On the choice of strain along [0001] under uniaxial stress that gives GaAlP2 (P3m1) a desired maximum zone-centre phonon frequency without LO shift

For GaAlP2 (P3m1), the aim is to find the strain along [0001] under uniaxial stress at which the maximum zone-centre phonon frequency without LO shift comes to 427.3 cm⁻¹ within 0.4 cm⁻¹. Calculations with PBE, carried out in VASP, settle the matter. The search is confined to the settings -1.6, -0.8, 0, +0.8 and +1.6 %, since these are the only ones at which a run can be made.

At 0 %, the starting point, the result is 425.2 cm⁻¹. Being too low, this calls for a change of setting, but its direction cannot be told from one run. A second run at +0.8 % gives 423.1 cm⁻¹. The last two runs, joined by a straight line, suggest that the target is reached at about -0.80 %. We therefore take -0.8 %, the nearest setting, and obtain 427.3 cm⁻¹. This lies within the tolerance, and the search ends here.

A complete record of the runs, listed in the order of their execution, is given in the table below.

```
strain (%)  max. phonon at Γ, no LO shift (cm⁻¹)
0                                          425.2
0.8                                        423.1
-0.8                                       427.3
```